Selecting from single layers by electron affinity

This search covers 14 single layers, and the aim is an electron affinity of 1.87 eV within 0.10 eV. Candidates are calculated one by one with r2SCAN+rVV10 in VASP 6.6.1. The crystal structures had been relaxed with PBE before these calculations. Listed below is the band gap of every candidate, as obtained in earlier calculations.

| candidate | band gap (eV) |
|---|---|
| ZrPb3S8 | 0.22 |
| ZrHfSnSe6 | 0.41 |
| Sb2S3 | 0.89 |
| BiSb3Te6 | 0.93 |
| Mo3Se2S4 | 1.69 |
| Sb2Te3 | 0.91 |
| Bi2S3 | 1.37 |
| GeSn3O4 | 3.08 |
| WMoSe4 | 1.57 |
| WMoO4 | 1.21 |
| MoS3 | 1.34 |
| WMoS4 | 1.83 |
| Sc3SbTe6 | 0.82 |
| MgPbO2 | 2.76 |

Guiding the choice is a trend seen in earlier results for single layers, where a larger band gap mostly goes with a smaller electron affinity.

The first candidate is WMoSe4, with an electron affinity of 3.89 eV.

This is too high, so a crystal with a larger band gap is next: MgPbO2, with 2.76 eV. It gives 1.94 eV.

This crystal is the one the search was looking for, found after two runs.